## A target net spin moment per atom among films that contain manganese

Calculations with PBE in GPAW 26.7.0 are run on one candidate at a time to find which of 10 films that contain manganese has a net spin moment per atom of 2.176 μB, within 0.050 μB. The following table lists the candidates together with their mean nearest-neighbour distance, which earlier calculations had already provided.

| candidate | crystal structure | film | mean nearest-neighbour distance (Å) |
|---|---|---|---|
| MnZnPd2(110) | Pmmm | 9.0 Å | 2.6369 |
| MnCrTe2(110) | P4/mmm | 11.5 Å | 2.8054 |
| MnGeSn(100) | P4/nmm | 4.3 Å | 2.6534 |
| VMnP(100) | P4/nmm | 3.5 Å | 2.3934 |
| LaMnFeGe2(100) | I-4m2 | 6.2 Å | 2.5165 |
| MnP(001) | Pnma | 5.9 Å | 2.2837 |
| Mn3Pt5Re2Sb5(110) | – | 11 Å, Re at the surface | 2.6464 |
| MnFe2CoNi2(001) | P2/m | 6.1 Å | 2.4417 |
| LaMnSi2(001) | Cmcm | 4.0 Å | 2.5718 |
| MnGa(110) | P4/mmm | 7.7 Å | 2.6258 |

For films that contain manganese, earlier results show that the mean nearest-neighbour distance and the net spin moment per atom mostly rise together, with a larger mean nearest-neighbour distance usually meaning a larger net spin moment per atom. This pattern guided which candidates were tried.

The first candidate is LaMnFeGe2(100), which gives 0.860 μB. The result is too low. A crystal with a larger mean nearest-neighbour distance is chosen next, namely MnCrTe2(110), with 2.8054 Å, and the calculation gives 2.170 μB. With this the search ended, since this crystal meets the target of 2.176 μB, after two runs in total.